At which biaxial strain in the (110) plane does the in-plane stress of KBiF6 (P4_2/mcm) reach 0.601 GPa? A deviation of 0.060 GPa is allowed. The runs use PET-MAD-S 1.6 in UPET. The settings at which a calculation may be performed are restricted to -3, -1.5, +1.5 and +3 %.

Start at −3 %. The result is −1.641 GPa. So far the result was too low. It is known that more stretching needs more tensile stress. That pointed to −1.5 % as the next setting. The run gave −0.721 GPa. A linear estimate puts the target near +0.7 %. The nearest setting available is +1.5 %. There the result is 0.483 GPa. The value moved toward the target. It did not reach it. A run at +3 %, further in the same direction, gives 0.758 GPa. The available settings cannot reach 0.601 GPa. The target lies between the results of the neighbours +1.5 % and +3 %. Each result is outside the tolerance. The nearer one belongs to +1.5 %: 0.483 GPa. On a straight line, the target would be reached at about +2.1 %.

The next table gathers the runs. Each row is one run, in the order it was made.

| strain (%) | in-plane stress (GPa) |
|---|---|
| −3 | −1.641 |
| −1.5 | −0.721 |
| 1.5 | 0.483 |
| 3 | 0.758 |